Which of 14 films with (110) faces has an electron affinity of 1.75 eV, within 0.20 eV? We calculate the electron affinity with HSE06@PBE in GPAW, one candidate at a time. All calculations start from structures previously relaxed with PBE. The band gap of each candidate is known from earlier calculations and is listed in the table below.

| candidate | crystal structure | film | band gap (eV) |
|---|---|---|---|
| ZnSe2(110) | Pa-3 | 9.0 Å | 1.725 |
| Na2BrF(110) | P4/mmm | 8.4 Å | 6.045 |
| NbNO(110) | I4_1md | 4.2 Å | 2.633 |
| HfGeTe4(110) | Cmc2_1 | 7.7 Å | 0.983 |
| MgO(110) | rock salt | 7.5 Å | 3.461 |
| CaHF(110) | half-Heusler | 7.7 Å | 4.989 |
| BN(110) | zinc blende | 10.3 Å | 3.962 |
| In2Si2O7(110) | C2/m | 5.2 Å | 3.683 |
| SiGe(110) | zinc blende | 21.8 Å, H-capped | 1.397 |
| CdTe(110) | zinc blende | 9.4 Å | 2.011 |
| SnSiO4(110) | I4_1/amd | 9.3 Å | 3.388 |
| NaAgSe(110) | – | 10 Å, Ag at the surface | 1.344 |
| YNbO4(110) | C2/c | 9.6 Å | 5.416 |
| Si(110) | diamond | 7.7 Å, H-capped | 1.881 |

Earlier results for films with (110) faces show that those with a larger band gap mostly have a smaller electron affinity, and we use this to guide the choice.

1. The first candidate is Si(110), and its electron affinity comes out as 3.25 eV.
2. Since the result is above the target, the next candidate should have a larger band gap. We choose In2Si2O7(110) (3.683 eV), which gives 4.94 eV.
3. Contrary to the rule of thumb, In2Si2O7(110) takes us away from the target. More than the band gap is at play, so the search continues. Because the last result is too high, the next choice is Na2BrF(110), a crystal with a larger band gap (6.045 eV). It gives 1.84 eV.

That is within the tolerance, so the search ends with this crystal.